For CdGeP2 (I-42d), which biaxial strain in the (001) plane gives a volume per atom of 21.617 Å³ within 0.020 Å³? Calculations with LDA in VASP 6.6.1 decide. Restriction: the setting is limited to -1, -0.5, 0, +0.5 and +1 %.

First run, at 0 %: 21.799 Å³. The value so far is too high. Since stretching a crystal usually gives it more volume, the next setting is -1 %, on the side this indicates. It gives 21.612 Å³. The target is 21.617 Å³, and this result is within the tolerance. Total: two runs. Interpolating between the runs gives about -0.973 % for exactly 21.617 Å³.